The task is to determine the share of Cs replaced by K that brings the density of CsF (rock salt) to 4.286 g/cm³ within 0.100 g/cm³. All runs use PBEsol in Quantum ESPRESSO. The set of permitted settings is 0, 25, 50, 75 and 100 %. Runs outside this set are not possible.

Run 1 at 50 %: 3.784 g/cm³. Since the result falls short of the target and a single point gives no direction, a probe at 75 % follows. It returns 3.224 g/cm³. A straight line through the last two runs reaches the target at about 28 %. The nearest available setting is 25 %, which gives 4.304 g/cm³. This satisfies the tolerance, so no further runs are needed. Total: three runs.

For reference, the runs described above are tabulated here in chronological order.

```
share replaced (%)  density (g/cm³)
50                            3.784
75                            3.224
25                            4.304
```